## Finding the share of B replaced by Ga that gives BP (zinc blende) its desired bulk modulus

The aim here is to find the share of B replaced by Ga at which BP (zinc blende) attains a bulk modulus of 134 GPa, to within 4 GPa. The answer comes from calculations with PET-OMAD-S, run in UPET. Calculations are available only at the following settings: 0, 25, 50, 75 and 100 %.

The search begins at 50 %, where the result is 115 GPa.

Too low, then, though one run cannot tell which way to adjust. A second run at 25 % produces 136 GPa. This meets the target within the tolerance, and two runs were needed in all.